The task is to find which of 15 crystals that contain platinum has a density of states near the Fermi level of 1.95 states/eV per atom, give or take 0.04 states/eV per atom. Each candidate is calculated in turn with LDA, using VASP. Before these calculations, each structure was relaxed with another method, r2SCAN. To guide the choice, the table below gives the mean atomic mass of each candidate, which is known in advance.

| candidate | mean atomic mass (u) |
|---|---|
| Al3NiCuPt (P4mm) | 66.4 |
| LiSc2Pt (Heusler) | 73.0 |
| Pt4SiGe3 (Pm) | 128.3 |
| Fe2NiPt5 (I4/mmm) | 143.2 |
| CoNiPt2Si4 (Pm) | 77.5 |
| PdPt2 (I4/mmm) | 165.5 |
| Pd3PtGe4 (Pm) | 100.6 |
| TiAu7Pt (Imm2) | 180.2 |
| Mg2TaPt3 (P4/mmm) | 135.8 |
| V2Zn5Pt (C222) | 78.0 |
| MnPt (P4/mmm) | 125.0 |
| YPtSn (half-Heusler) | 134.2 |
| Al3NiPt (P3m1) | 66.9 |
| Hf4ZnPt (C2/m) | 162.4 |
| Ni2Pt2SiGe3 (Pm) | 94.2 |

The choice of candidates is guided by what earlier results show for crystals that contain platinum: a higher mean atomic mass usually comes with a higher density of states near the Fermi level. The calculation for Pt4SiGe3, the first candidate, gives 0.26 states/eV per atom. The last result lies below the target, which calls for a higher mean atomic mass. The candidate PdPt2, at 165.5 u, yields 1.94 states/eV per atom. This result is within the tolerance, and so this crystal is the answer to the search.